Target: a density of 5.92 g/cm³, within 0.20 g/cm³, among 9 crystals of space group P1. Each candidate is calculated in turn with PBE in VASP 6.6.1.

The mean atomic mass of each candidate is already known and is listed below.

```
candidate  mean atomic mass (u)
SiN2                         19
GaIn2P3                      65
Zn3SnO3                      52
SiF                          24
MgSi6C6                      20
Mg3CdS4                      39
Hf3H8                        49
LiMgCl2                      26
Pb5B4O11                     63
```

Earlier results for crystals of space group P1 show that those with a higher mean atomic mass mostly have a higher density. This was used to guide the choice.

The first candidate is SiF, with a density of 1.86 g/cm³. To bring the result up, Zn3SnO3 is calculated next, with a higher mean atomic mass of 52 u. It gives 6.04 g/cm³. With this, a crystal matching the target of 5.92 g/cm³ is identified. The search ends here.